Selection of crystals that contain arsenic by maximum zone-centre phonon frequency without LO shift

The task is to identify which of 10 crystals that contain arsenic has a maximum zone-centre phonon frequency without LO shift of 237.4 cm⁻¹, within 20.0 cm⁻¹. The maximum zone-centre phonon frequency without LO shift is calculated for one candidate at a time with CHGNet 0.3.0 in the chgnet package.

The mean atomic masses of the candidates are known beforehand and are tabulated below.

| candidate | structure | mean atomic mass (u) |
|---|---|---|
| Ga3SbAs2 | I-4m2 | 80.13 |
| InAs | wurtzite | 94.87 |
| Ga2AsP | P3m1 | 61.34 |
| Ca2AuAs | Heusler | 88.01 |
| AlBAsN | R3m | 31.68 |
| GaInAs2 | P-4m2 | 83.60 |
| GaAlAs2 | R3m | 61.64 |
| In2AsP | P-4m2 | 83.88 |
| ZnGeAs2 | I-42d | 71.96 |
| InNi2AsO6 | R3 | 40.31 |

Within crystals that contain arsenic, earlier results show a lower maximum zone-centre phonon frequency without LO shift for most of those with a higher mean atomic mass. This serves as a guide in choosing among the candidates. The search begins with GaInAs2. Its maximum zone-centre phonon frequency without LO shift is calculated as 169.4 cm⁻¹. The result lies below the target, so Ga3SbAs2 is taken next because of its lower mean atomic mass of 80.13 u. It gives 149.8 cm⁻¹. The result for Ga3SbAs2 moved away from the target, contrary to the rule of thumb. This indicates that the mean atomic mass is not the sole factor. The search continues. Since the result falls short of the target, the next candidate should have a lower mean atomic mass. This is ZnGeAs2 (71.96 u), which gives 166.2 cm⁻¹. The linear estimate based on the last two results corresponds to a mean atomic mass of approximately 36.49 u. The next candidate is therefore InNi2AsO6, with 40.31 u, which gives 594.1 cm⁻¹. From a straight line through the previous two results, the target should lie at a mean atomic mass of about 66.69 u. The nearest remaining crystal, GaAlAs2 at 61.64 u, gives 226.7 cm⁻¹. This is the crystal in question, and no further candidates are examined.